The task is to find the biaxial strain in the (001) plane at which the band gap of Si4GeSn5 (Imm2) reaches 0.916 eV, within 0.020 eV. We answer this with HSE06@PBE calculations in GPAW 26.7.0. We did not relax the structures with the same method. They had already been relaxed with LDA. The available settings are -3, -2, -1 and 0 %. Nothing in between can be computed.

The first run, at −2 %, gives 0.711 eV.

The value is below the target, but from a single run we cannot tell the direction. A second run at 0 % gives 0.915 eV.

This value is close enough to the target, and we stop after two runs.